Which of the crystals that contain tantalum has the wanted density of states near the Fermi level

This entry records a search among 14 crystals that contain tantalum for a density of states near the Fermi level of 0.249 states/eV per atom, within 0.020 states/eV per atom. I run mBEEF in VASP for one candidate at a time. Below is the mean nearest-neighbour distance of each candidate, taken from earlier calculations.

| candidate | structure | mean nearest-neighbour distance (Å) |
|---|---|---|
| TaPt | P4/nmm | 2.67 |
| TiTaW2 | Heusler | 2.74 |
| Ta2VC3 | P-3m1 | 2.16 |
| TiTaSi | P-62m | 2.55 |
| TaMoN | P4/nmm | 2.15 |
| Ta3Ru | Cmcm | 2.75 |
| Zr2TiTaN2 | Amm2 | 2.14 |
| Zr2TaSi2 | P4/mbm | 2.57 |
| Sr2TaFeO6 | P4/mmm | 2.11 |
| ZrHf2TaN4 | P3m1 | 2.22 |
| TaCo2Ru | P4/mmm | 2.60 |
| TaAu3 | P4/mmm | 2.84 |
| Ta3NbMo4 | P4/mmm | 2.76 |
| BaTaO3 | cubic perovskite | 2.21 |

Among crystals that contain tantalum, a larger mean nearest-neighbour distance has mostly gone with a higher density of states near the Fermi level in earlier results, so I let that guide which candidate to try.

My first calculation is for Sr2TaFeO6. The result is 0.146 states/eV per atom. The value falls short, so the next candidate is BaTaO3, with the larger mean nearest-neighbour distance of 2.21 Å. I get 0.237 states/eV per atom. The result is close enough to 0.249 states/eV per atom, which makes this the crystal I was after.